The question here is at which strain along [110] under uniaxial stress the uniaxial stress of SiC (zinc blende) reaches 7.46 GPa, to within 1.00 GPa. We answer it with r2SCAN calculations in GPAW. We can run calculations at -3, -1.5, +1.5 and +3 % and at no other settings.

Starting at +3 %, the result is 13.44 GPa.
So far the result is too high, and we know that more stretching needs more tensile stress. That points to -1.5 % as the next setting. It gives -7.58 GPa.
Drawing a straight line through the last two results puts the target at roughly +1.7 %. We therefore run at +1.5 %, the closest setting available, and get 7.01 GPa.
That is close enough to the target of 7.46 GPa, and the search stops after three runs.